We seek the strain along [0001] under uniaxial stress for which the calculated uniaxial stress of MgAl2GeC (P3m1) equals -1.537 GPa within 0.300 GPa. All runs use r2SCAN in GPAW 26.7.0. For this question, the available settings are -2.4, -1.2, +1.2 and +2.4 % only.

We begin at +1.2 %, which yields 1.350 GPa. Result so far: too high. Physical basis for the next step: more stretching needs more tensile stress. Next setting: -2.4 %, giving -3.141 GPa. A straight line through the last two points puts the target near -1.1 %. We run at -1.2 %, the nearest available setting, and obtain -1.528 GPa. The result lies within the tolerance of the target value, and the search stops after three runs.